Task for InP (wurtzite): tune the thickness of a film with (10-10) faces until the minimum direct gap hits 1.04 eV, within 0.04 eV. All runs use PBEsol in Quantum ESPRESSO 7.5. We can run the calculations only at 3.6, 7.2, 10.8 and 14.4 Å.

We start at 7.2 Å and get 1.17 eV. That is too high, and one run does not show which way to go. A second run at 3.6 Å gives 1.73 eV.

Wrong direction. The next run at 10.8 Å, on the opposite side, gives 1.02 eV. This is within the tolerance, so the search stops here.